## Search for the biaxial strain in the (10-10) plane that gives Si3N4 (P31c) a target minimum direct gap

The search concerns Si3N4 (P31c): which biaxial strain in the (10-10) plane gives a minimum direct gap of 6.08 eV, within 0.01 eV? It is carried out with HSE06@PBE in GPAW. The crystal structures had been relaxed with a different method, PBEsol, before these calculations. No settings other than -1.5, -1, -0.5 and 0 % are available for runs.

The search begins at -0.5 %, which gives 6.14 eV. This is too high. With one run, the direction is not yet known, so a second run is made at -1.5 %, giving 6.03 eV. A straight line through the two latest results meets the target at about -1.05 %. The setting -1 % is taken as nearest and gives 6.09 eV. This is close enough to the target. The search was completed in three runs.